The task is to find the biaxial strain in its plane at which the ionisation energy of TlI (single layer) reaches 5.363 eV, within 0.007 eV. Calculations with PBE in GPAW 26.7.0 answer this. Calculations are available only at 0, +0.5, +1 and +2 %.

Run 1 is at 0 % and gives 5.324 eV.

A value that is too low came from the first run. That run used a setting at the end of the range. The remaining candidates all lie on one side. +1 % comes next. The result is 5.401 eV.

A linear estimate gives about +0.51 %. The run is made at +0.5 %, as close as the settings allow. The result is 5.364 eV.

The result matches the target of 5.363 eV within the tolerance. No further run is needed.